Locating a target effective hole mass within a set of single layers

We sought which of 9 single layers has an effective hole mass of 0.39 mₑ, within 0.07 mₑ, calculating the effective hole mass one candidate at a time with PBE in CP2K. For each candidate, the table below gives the band gap obtained in earlier calculations.

```
candidate,band gap (eV)
TiPt2Se4S2,0.60
InBi2SbSe6,0.74
Bi4Sb2S9,0.74
Sr5SnO6,1.03
GaSb3Te4Se2,0.58
HfTiS4,0.51
InBi2SbS6,1.04
Ge5SnO6,2.70
ScBCO,0.43
```

The choice among the candidates is guided by earlier results for single layers, in which a larger band gap mostly came with a larger effective hole mass. We began with InBi2SbS6, whose effective hole mass comes out as 0.92 mₑ. The value lies above the target, and the next candidate, TiPt2Se4S2, has a smaller band gap of 0.60 eV. It yields 0.34 mₑ. The search therefore ends with this crystal, which is the one that was sought.